We want a lattice parameter a of 5.5184 Å for NiPdGe2 (P2_1/m), within 0.0050 Å. The setting to change is the share of Ge replaced by Ga. All runs are PBEsol calculations in the unnamed plane-wave code. We can only run the calculation at 0, 6.25, 12.5 and 25 %. No other settings are available.

The first setting is 25 %. It gives 5.6219 Å. We started at an extreme setting. The value there is too high. This leaves settings on one side only. Next comes 6.25 %, with a result of 5.5506 Å. Still not there. We continue in the same direction to 0 %, which gives 5.5213 Å. It is within the tolerance. So three runs were enough to reach the target.